The goal is a crystal with a Young's modulus of 53.75 GPa, within 2.00 GPa. The candidates are 8 crystals that contain tellurium. We compute them one after another with rVV10 in the unnamed plane-wave code.

The table gives the volume per atom of the candidates, taken from earlier calculations.

```
candidate,volume per atom (Å³)
MoTeSe (P-3m1),23.9
W4Te5Se3 (Cm),24.7
W4TeS7 (P3m1),19.5
BiSb3Te6 (Pm),34.7
GeTe (R3m),29.4
Ge4Te3Se (R-3m),29.0
VTe2 (Pa-3),26.4
Sn3Te5Se (R3),31.7
```

Previous results on crystals that contain tellurium indicate that the Young's modulus is mostly lower where the volume per atom is larger. The search relies on this trend.

W4Te5Se3 is calculated first. The result is 71.42 GPa.

The value lies above the target, so we move to a larger volume per atom. GeTe has 29.4 Å³ and gives 52.66 GPa.

The target, 53.75 GPa, is thus met by this crystal. In total the search took two runs.